Using optB88-vdW in SIESTA 5.4.2, we looked for the pressure at which the lattice parameter a of GeSnO2 (Cmc2_1) comes to 4.76 Å, allowing a deviation of 0.01 Å. Calculations are available only at 0, 1.5, 3 and 4.5 GPa, so the answer is limited to these settings.

A first calculation at 3 GPa yields 4.68 Å. The value so far is too low, and since pressure usually shortens the lattice parameters, the next run moved to 1.5 GPa, which gave 4.72 Å. From a straight line through the two latest points, the target should lie at about 0.0 GPa. The closest setting, 0 GPa, gives 4.75 Å. The result falls within the tolerance, so no further runs are needed. In total the search took three runs.

The table below lists all runs described above, in the order in which they were made.

```
pressure (GPa)  a (Å)
3                4.68
1.5              4.72
0                4.75
```